At which biaxial strain in the (001) plane does the strain normal to the plane of WMoO6 (Pmm2) come to 1.63 %, within 0.30 %? Runs with PBE in VASP were made to find out. No runs were possible between or beyond the listed settings, which were -2.4, -1.2, +1.2 and +2.4 %.

The first run, at +2.4 %, gave -2.13 %. The value so far was too low. Since a crystal that is stretched in a plane usually gets thinner across it, the next run used -1.2 %, which gave 1.69 %. With this the target was reached within the tolerance. The search took two runs in total.